Which of 13 crystals of three elements has a volume per atom of 23.0 Å³, within 0.8 Å³? We calculated the volume per atom one candidate at a time with PBEsol+D3(BJ) in GPAW. The table gives the known mean atomic mass of every candidate.

```
candidate,mean atomic mass (u)
ZnGa2S4 (I-4),47.58
BaCa2Sb2 (P-3m1),92.20
InBP2 (R3m),46.89
Al2GaSb3 (P3m1),81.49
Hg4TeSe3 (P-43m),145.86
MgSnO2 (I4mm),43.75
Cd4SeS3 (P-43m),78.10
GaInS2 (P-6m2),62.17
SrAgO2 (P4/mmm),56.87
ZnSnN2 (R3m),53.03
NaInSe2 (R-3m),73.94
AgGaS2 (I-42d),60.43
Cs2BrCl (P4/mmm),95.29
```

Earlier results for crystals of three elements show that those with a higher mean atomic mass mostly have a larger volume per atom, which guides the choice among these candidates. The search began with InBP2, with a result of 17.3 Å³. Too low, so a higher mean atomic mass was needed next. NaInSe2, with a mean atomic mass of 73.94 u, yields 22.5 Å³. This lies within the tolerance around the target of 23.0 Å³, so this crystal is the one sought, found after two runs.